The search determines the thickness of a film with (110) faces at which the electron affinity of CdTe (zinc blende) reaches 4.04 eV to within 0.04 eV, using PBEsol calculations in GPAW. Results are available solely for 4.6, 9.2, 13.8 and 18.4 Å.

The first run, at 4.6 Å, gives 3.38 eV. With the first run at the end of the range already too low, the remaining candidates lie on one side. Of these, 9.2 Å comes next and gives 3.83 eV. A further step, to 13.8 Å, yields 4.02 eV. As this lies within the tolerance, no further runs are needed. The search took three runs.